This section searches 8 films that contain tantalum for an ionisation energy of 7.0 eV within 0.1 eV, calculating one candidate at a time with r2SCAN in VASP 6.6.1. The crystal structures had previously been relaxed with PBE. Earlier calculations provide the band gap for all candidates. These values are collected below.

<table>
<tr><th>candidate</th><th>crystal structure</th><th>film</th><th>band gap (eV)</th></tr>
<tr><td>TaSiC2(11-20)</td><td>R3m</td><td>6.4 Å</td><td>0.308</td></tr>
<tr><td>TaNO(001)</td><td>P2_1/c</td><td>10.3 Å</td><td>2.172</td></tr>
<tr><td>TaNbO5(010)</td><td>Cm</td><td>5.8 Å</td><td>2.832</td></tr>
<tr><td>TaPO(010)</td><td>P2_1/c</td><td>5.7 Å</td><td>0.245</td></tr>
<tr><td>TaAlO4(001)</td><td>C2/m</td><td>12.4 Å</td><td>4.324</td></tr>
<tr><td>Ta3N5(001)</td><td>Cmcm</td><td>15.5 Å</td><td>1.549</td></tr>
<tr><td>YTaO4(010)</td><td>P2/c</td><td>5.5 Å</td><td>5.172</td></tr>
<tr><td>Ba2YTaO6(110)</td><td>Fm-3m</td><td>6.0 Å</td><td>2.651</td></tr>
</table>

Among films that contain tantalum, a larger band gap has mostly gone with a higher ionisation energy in earlier results, and the choice is made accordingly.

1. For TaPO(010), the first candidate, the calculation gives 5.0 eV.
2. This is too low, so a crystal with a larger band gap is taken next: TaNbO5(010), with a band gap of 2.832 eV. It gives 6.5 eV.
3. The result falls short of the target. The next candidate is therefore TaAlO4(001), whose band gap is larger at 4.324 eV. Its result is 7.2 eV.

The three runs made did not yield the wanted crystal. Its band gap is expected to lie between 2.832 eV and 4.324 eV, an estimate based on the results so far and on the rule that directed the search. Every untried candidate lies outside this interval. The closest value obtained was 7.2 eV, for TaAlO4(001).